## Selection of a crystal with a given Young's modulus from a set of crystals of space group P-42m

The task is to identify which of 15 crystals of space group P-42m has a Young's modulus of 218.7 GPa within 5.0 GPa. Candidates are calculated one after another with MACE-MPA-0, using MACE. The following table lists the volume per atom of the candidates as determined in earlier calculations.

\begin{tabular}{lr}
\hline
candidate & volume per atom (Å³) \\
\hline
Si6GeSn & 22.5 \\
Ca2ZnCdO4 & 16.3 \\
Sc2Ga5InN8 & 12.9 \\
Zn4TeSe2O & 21.3 \\
Au8SO3 & 19.5 \\
ScIn6BN8 & 14.2 \\
AlGaIn2As4 & 26.6 \\
ZnCdHg2S4 & 25.0 \\
CaBe6CdS8 & 17.7 \\
Si6SnC & 18.8 \\
AlGaIn2P4 & 23.6 \\
ScAl2GaN4 & 11.8 \\
CaZnCd2O4 & 16.0 \\
AlGaIn2N4 & 13.3 \\
AlGaIn2Sb4 & 32.8 \\
\hline
\end{tabular}

Among crystals of space group P-42m, earlier results indicate that the Young's modulus is mostly lower where the volume per atom is larger. This trend was used in selecting candidates.

For CaZnCd2O4, the first candidate, the Young's modulus is calculated to be 57.4 GPa.

A crystal with a smaller volume per atom is required because the result lies below the target. ScAl2GaN4, with a volume per atom of 11.8 Å³, is calculated next and gives 218.0 GPa.

This crystal is thus the one sought, and no further candidates were calculated. In total, two runs were made.